## Finding the biaxial strain in the (0001) plane at which SnPb4Se3S2 (R-3m) reaches a given volume per atom

At what biaxial strain in the (0001) plane does the volume per atom of SnPb4Se3S2 (R-3m) reach 28.59 Å³, to within 0.02 Å³? We answer this with calculations using CHGNet 0.3.0 in the chgnet package. Runs are available only at -2, -1, 0, +1 and +2 %, and no intermediate settings may be used.

The first run, at -1 %, gives 28.33 Å³. At this stage the value is too low. It is known that stretching a crystal usually gives it more volume, and so the setting 0 % should bring the value closer to the target. The run gives 28.44 Å³.

Drawing a straight line through the last two results, we expect the target near +1.4 %. We therefore run at +1 %, the closest setting available, and obtain 28.53 Å³. A linear estimate from the last two points puts the target at roughly +1.7 %, so the next run is at +2 %, the nearest setting we can use. It yields 28.59 Å³. This falls within the tolerance, and with it the search ends after four runs in all.